The question here is at which pressure the band gap of MgO (P4_2/mnm) reaches 3.72 eV, within 0.02 eV, and we answer it with PBE calculations in the unnamed code. Now, runs can be done at -2, -1, 0, 0.3, 1.5, 3, 5, 7.5 and 10 GPa, but not at any other setting.

The first run is at 1.5 GPa, and it comes out at 3.44 eV.
The value falls short, and with only one point we don't know which way to go. A second run at 7.5 GPa gives 3.65 eV.
A straight line through the last two runs reaches the target at about 9.50 GPa. The nearest setting we can use is 10 GPa, and it gives 3.73 eV.
So we have hit the target of 3.72 eV within the tolerance, and it took three runs in total.

Putting it all in one place, the table shows the runs from above in the same order as they were carried out.

| pressure (GPa) | band gap (eV) |
|---|---|
| 1.5 | 3.44 |
| 7.5 | 3.65 |
| 10 | 3.73 |